# Picking one of the crystals of space group Pmn2_1 that contain oxygen by its minimum direct gap

In this example we search among 10 crystals of space group Pmn2_1 that contain oxygen. The goal is a minimum direct gap of 6.0 eV, within 0.2 eV. We run PBE0@PBE calculations in GPAW, one candidate after another. All structures had been relaxed in advance. That relaxation used PBE, a different method. Each candidate has a known mean atomic mass. The following table lists them.

| candidate | mean atomic mass (u) |
|---|---|
| AlHO2 | 15 |
| CdSO4 | 35 |
| TaNbO5 | 51 |
| InHO2 | 37 |
| YHO2 | 30 |
| HfWO5 | 63 |
| ZnGeO2 | 43 |
| ZnCdO2 | 52 |
| LuHO2 | 52 |
| GaHO2 | 26 |

The mean atomic mass is a good guide here. For crystals of space group Pmn2_1 that contain oxygen, earlier results show that a higher mean atomic mass mostly means a smaller minimum direct gap. We choose candidates with this in mind. The first candidate is HfWO5. Its minimum direct gap comes out as 3.3 eV. The result is below what we want. We turn to ZnGeO2, which has a lower mean atomic mass of 43 u. Its calculation gives 3.8 eV. This falls short of the target. Next we look for a lower mean atomic mass. We take YHO2, whose mean atomic mass is 30 u. It yields 7.4 eV. A linear estimate from the last two results places the target near a mean atomic mass of 35 u. The closest remaining candidate is CdSO4, at 35 u, giving 5.9 eV. This is the crystal we were looking for. The search stops here.